## Searching films that contain tellurium for a wanted ionisation energy

Among 11 films that contain tellurium, we look for an ionisation energy of 5.92 eV. A deviation of up to 0.06 eV is accepted. Candidates are calculated one by one with HSE06@PBE, using GPAW 26.7.0. Geometry: relaxed with PBE before the calculations shown here.

Earlier calculations give the band gap of each candidate:

```
candidate             crystal structure                     film  band gap (eV)
Pb2TeS(110)                      P4/mmm                    6.3 Å           1.31
Pb2TeSe(11-20)                     R-3m                    9.0 Å           1.50
MgZnTe2(11-20)                     P3m1                    8.9 Å           2.97
Zn6Cd2TeS7(11-20)                     –   8 Å, Te at the surface           3.20
BaTe(110)                     rock salt                   17.5 Å           2.02
MgCdTe2(11-20)                      R3m                    9.3 Å           2.52
Zn3TeSeS(010)                        Cm                    8.2 Å           2.90
MgTe(001)                             –  12 Å, Te at the surface           1.35
HgTe(10-10)                      P3_121                    6.8 Å           1.20
Zn2Cd2Hg2Te3Se3(010)                  –   9 Å, Se at the surface           1.42
CdPbTeS(11-20)                      R3m                    4.3 Å           2.85
```

Earlier results for films that contain tellurium give a useful rule. A larger band gap mostly comes with a higher ionisation energy. So the band gap guides the choice.

We start with Zn6Cd2TeS7(11-20). The result is 6.67 eV. The result is above the target. Next: a crystal with a smaller band gap, namely MgCdTe2(11-20) (2.52 eV). Result: 6.03 eV. Too high. We move to a smaller band gap and pick BaTe(110), whose band gap is 2.02 eV. This gives 4.42 eV. Result: no match. By the search rule and the data so far, the band gap should lie between 2.02 eV and 2.52 eV. The remaining candidates all fall outside this range. Closest result: MgCdTe2(11-20), with 6.03 eV.